This search looks for the biaxial strain in the (0001) plane that brings the volume per atom of Pb3TeSe2 (P-3m1) to 30.32 Å³. A deviation of up to 0.04 Å³ is accepted. All runs use PBEsol in VASP 6.6.1. Only the settings -1.5, -0.75, 0, +0.75 and +1.5 % were available for the runs.

The starting point is −0.75 %. It gives 29.83 Å³. The result so far is too low. It is known that stretching a crystal usually gives it more volume. The next run therefore uses 0 %. It gives 30.03 Å³. By a linear estimate, the target lies at roughly +1.09 %. The run is made at +0.75 %, the nearest available setting. It returns 30.23 Å³. The result moved toward the target but fell short. We continue to +1.5 %. This gives 30.43 Å³. The search ends without a match. The target of 30.32 Å³ lies between the results for +0.75 % and +1.5 %. Neither result is within the tolerance. The best available setting is +0.75 %, which gives 30.23 Å³. Linear interpolation places the target near +1.09 %.